# Finding the biaxial strain in the (0001) plane that gives SiC (R3m) a set minimum direct gap

Target: a minimum direct gap of 2.91 eV for SiC (R3m), within 0.01 eV. Calculations with LDA in CP2K search over biaxial strain in the (0001) plane. Structural relaxation used a different method, PBE. The search is limited to runs at 0, +1.2, +2.4 and +3.6 %.

The search starts at 0 % and gets 2.97 eV. The first run used the extreme setting and gave a value that is too high, so only settings on one side remain. The next is +2.4 %, which gives 2.91 eV. That meets the target of 2.91 eV within tolerance. The search stops here, after two runs.